## Screening of films that contain tin for surface energy

The search seeks, among 10 films that contain tin, one with a surface energy of 0.59 J/m² to within 0.05 J/m², calculating each candidate in turn with PET-OMAD-S in UPET 0.3.1. For each candidate, the mean nearest-neighbour distance from earlier calculations is as follows.

| candidate | crystal structure | film | mean nearest-neighbour distance (Å) |
|---|---|---|---|
| Cu3Sn(100) | Pmmn | 8.5 Å | 2.59 |
| SnPbSe2(11-20) | R-3m | 4.3 Å | 2.76 |
| Cu2AgSn(001) | Cmcm | 11.0 Å | 2.65 |
| MgSn2Br6(10-10) | P-31m | 18.2 Å | 2.72 |
| MgSnN2(11-20) | P3m1 | 6.8 Å | 2.01 |
| InAgSn(010) | Amm2 | 3.5 Å | 2.78 |
| Sn3Te2Se(11-20) | P-3m1 | 8.9 Å | 2.87 |
| Na2CdSnTe4(100) | I-42m | 12.3 Å | 2.93 |
| PdPtSnSb(11-20) | P3m1 | 8.2 Å | 2.65 |
| Si2SnN4(010) | P2_1/m | 6.1 Å | 1.72 |

The choice is guided by earlier results for films that contain tin, in which the surface energy is mostly lower where the mean nearest-neighbour distance is larger.

The first calculation, of Si2SnN4(010), yields 1.98 J/m². Too high, so the search turns to a larger mean nearest-neighbour distance, choosing Cu2AgSn(001) (2.65 Å), which gives 0.93 J/m². To lower the result, Sn3Te2Se(11-20), with a larger mean nearest-neighbour distance of 2.87 Å, is calculated next: 0.30 J/m². From the last two results, a linear estimate gives a mean nearest-neighbour distance of about 2.77 Å. The closest candidate left is InAgSn(010) (2.78 Å), which gives 0.59 J/m². This crystal is therefore the one sought, and the search ends.